# Finding the pressure that gives GeO2 (rutile) a chosen electronic permittivity

The electronic permittivity of GeO2 (rutile) is to be brought to 4.274, within 0.010, by choosing the pressure. LDA calculations in Quantum ESPRESSO 7.5 are used. Calculations are available only at 0, 4, 8, 12 and 16 GPa.

The first run, at 0 GPa, gives 4.335. A result that is too high at an extreme setting leaves settings on one side only. The search therefore continued with 4 GPa. This run gave 4.271. This is close enough to the target. The search took two runs in all. Interpolating between the runs, exactly 4.274 corresponds to about 3.81 GPa.